**Finding the strain along [010] under uniaxial stress that gives TiSi2 (Cmcm) a set density**

The density of TiSi2 (Cmcm) depends on the strain along [010] under uniaxial stress. We look for the setting that gives 4.04 g/cm³, within 0.01 g/cm³. Each run uses PBE in VASP. Our data set gives results at -3, -2, -1 and 0 % only.

We begin with 0 %. This gives 4.02 g/cm³.

Here stretching a crystal usually lowers its density. Our result is too low, so −1 % is the sensible next step. It yields 4.04 g/cm³. That is close enough to 4.04 g/cm³, and we stop here after two runs.